### Screening of crystals that contain zinc for a prescribed density

Objective: identify which of 12 crystals that contain zinc has a density of 7.07 g/cm³, within 0.30 g/cm³. The density is calculated for one candidate at a time with LDA in VASP 6.6.1. Each candidate is listed with its mean atomic mass, which does not need to be calculated.

| candidate | structure | mean atomic mass (u) |
|---|---|---|
| ZnHgSe2 | R3m | 106.0 |
| ZnPbTeSe | P3m1 | 119.8 |
| HfZn6W | P4/mmm | 94.3 |
| MgZnCdHg3Te6 | P1 | 130.8 |
| ZnNi2O4 | spinel | 35.3 |
| ZnCd3Pt3Sn | Pmm2 | 138.3 |
| Li6Zn2Ir6GeSn | Fmm2 | 94.8 |
| ZnHg3Te2SeS | Cm | 129.2 |
| MgZn3O4 | Amm2 | 35.6 |
| MgZn3O4 | Pm | 35.6 |
| ZnHgF4 | Cmmm | 57.0 |
| MgZn3S4 | Pm-3m | 43.6 |

In earlier results for crystals that contain zinc, crystals with a higher mean atomic mass mostly also had a higher density, and this is used to direct the search.

Run 1, ZnNi2O4: 6.24 g/cm³.

The value is too low. MgZn3S4, with its higher mean atomic mass of 43.6 u, is calculated next and yields 4.59 g/cm³.

The value for MgZn3S4 deviates from the trend expected from its mean atomic mass. Factors other than mean atomic mass evidently contribute. The search goes on. Since the value falls short of the target, the search moves to a higher mean atomic mass. HfZn6W, at 94.3 u, gives 11.02 g/cm³.

Linear estimate: target at mean atomic mass ≈ 63.2 u. Nearest remaining candidate: ZnHgF4, mean atomic mass 57.0 u. Result: 7.01 g/cm³.

The result agrees with the target of 7.07 g/cm³ within the tolerance. This crystal is therefore the one sought, found after four runs.